Which of 11 films that contain aluminium has an ionisation energy of 7.33 eV, to within 0.10 eV? We calculate the ionisation energy with LDA in VASP, one candidate at a time. We did not relax the structures with the same method: that step had already been done with PBE.

For each candidate, the table lists the band gap from earlier calculations.

```
candidate,crystal structure,film,band gap (eV)
Al3Ga2SbAs4(11-20),R3m,8.3 Å,0.924
CaAl2GaAs(11-20),P3m1,4.2 Å,0.640
ScAlO3(11-20),R3c,7.6 Å,3.620
AlBAs2(110),C2/m,3.5 Å,0.223
Al2AsP(11-20),R3m,4.0 Å,2.038
AlIn2As3(100),I-4m2,8.5 Å,0.893
Al2O3(100),C2/m,11.6 Å,4.167
ScAlN2(11-20),P3m1,10.0 Å,2.186
CsAlBr4(001),Pnma,10.3 Å,4.055
InAlN2(010),Pmc2_1,5.8 Å,1.085
AlGaO3(0001),R-3,4.5 Å,2.632
```

To choose the next candidate, we use a trend seen in earlier results for films that contain aluminium: where the band gap is larger, the ionisation energy is mostly higher as well.

1. The first candidate is AlBAs2(110), and its ionisation energy comes out as 5.06 eV.
2. Too low, then, and so the next candidate should have a larger band gap. We take CsAlBr4(001) (4.055 eV) and find 7.15 eV.
3. The value lies below the target. Moving to a larger band gap, we calculate Al2O3(100), whose band gap is 4.167 eV, and get 7.28 eV.

This crystal meets the requirement, which completes the search.